### GaInSbAs (Pmm2) and its density: a scan of biaxial strain in the (010) plane

This entry records a search for the biaxial strain in the (010) plane that brings the density of GaInSbAs (Pmm2) to 5.40 g/cm³, with a tolerance of 0.01 g/cm³. Each run uses r2SCAN in VASP. Results can only be obtained for -1.5, -0.75, 0, +0.75 and +1.5 %.

The search begins at 0 %, which gives 5.51 g/cm³.
At this stage the result is too high. It is known that stretching a crystal usually lowers its density, so the search moved to +0.75 %, which gave 5.46 g/cm³.
On a linear estimate from the two latest runs, the target lies near +1.65 %. The nearest setting is +1.5 %, giving 5.40 g/cm³.
The result is within the tolerance, and no further runs are needed.